**Target surface energy within films with (11-20) faces**

Among 9 films with (11-20) faces, the search looks for a surface energy of 0.7 J/m², within 0.1 J/m². Each candidate is calculated in turn with PET-MAD-S 1.6 in UPET 0.3.1.

Candidates and their mean nearest-neighbour distance, known from earlier calculations:

```
candidate          crystal structure    film  mean nearest-neighbour distance (Å)
HgZnTe2(11-20)                   R3m  11.3 Å                                 2.67
Co2NiSi6(11-20)                P-3m1   7.5 Å                                 2.28
InBP2(11-20)                     R3m   7.3 Å                                 2.09
MgB2(11-20)                   P6/mmm   7.7 Å                                 1.91
MgZrSb2(11-20)                  R-3m   4.0 Å                                 2.80
HfSiC2(11-20)                    R3m   6.6 Å                                 1.91
AlInSbN(11-20)                   R3m   7.9 Å                                 2.10
Na2Li2TeSe(11-20)                R3m  11.8 Å                                 2.74
GaInAsN(11-20)                   R3m   7.6 Å                                 2.08
```

The choice is guided by earlier results for films with (11-20) faces: where the mean nearest-neighbour distance is larger, the surface energy is mostly lower.

1. HgZnTe2(11-20) is run first and yields 0.2 J/m².
2. Below the target. A smaller mean nearest-neighbour distance is tried with AlInSbN(11-20) (2.10 Å), which gives 0.3 J/m².
3. The result falls short, so the search moves to a smaller mean nearest-neighbour distance: HfSiC2(11-20) (1.91 Å) yields 1.7 J/m².
4. A linear estimate gives a mean nearest-neighbour distance of about 2.05 Å. The closest remaining candidate is GaInAsN(11-20), at 2.08 Å, with 0.7 J/m².

That matches the target of 0.7 J/m², so this is the crystal sought. The search ends after four runs.